Selecting from crystals that contain oxygen by their elastic constant C11

Which of 11 crystals that contain oxygen has an elastic constant C11 of 216.9 GPa, within 9.0 GPa? We calculate the elastic constant C11 for one candidate at a time with MACE-MPA-0 in MACE. Before starting, we gather the formation energies of the candidates from earlier calculations, as shown in the table below.

```
candidate           formation energy (eV/atom)
PbSbAsO6 (P312)                          −1.52
MgAl3GaCdO8 (R3m)                        −2.63
SrTi3O6 (P4/mmm)                         −2.83
MgIn2GeO6 (P-6m2)                        −1.84
K3LiO2 (Pn-3m)                           −1.07
Mg3SeO6 (R-3)                            −2.09
HgGeO3 (R-3c)                            −1.07
Sr2TiIrO6 (P4/mmm)                       −2.52
GeO2 (P3_221)                            −1.79
TiAl3O6 (R3)                             −3.07
Cd2Bi2O7 (Fd-3m)                         −1.04
```

Earlier results for crystals that contain oxygen show that those with a higher formation energy mostly have a lower elastic constant C11, and we use this to guide the choice.

Starting with K3LiO2, we get 69.9 GPa. To bring the result up, we choose Mg3SeO6, whose formation energy is lower at −2.09 eV/atom. The calculation gives 244.4 GPa. From the last two results, a straight line reaches the target at a formation energy of about −1.93 eV/atom. We take MgIn2GeO6 (−1.84 eV/atom), the nearest remaining candidate, and get 211.2 GPa. The value agrees with the target within the tolerance, and the search is complete after three runs.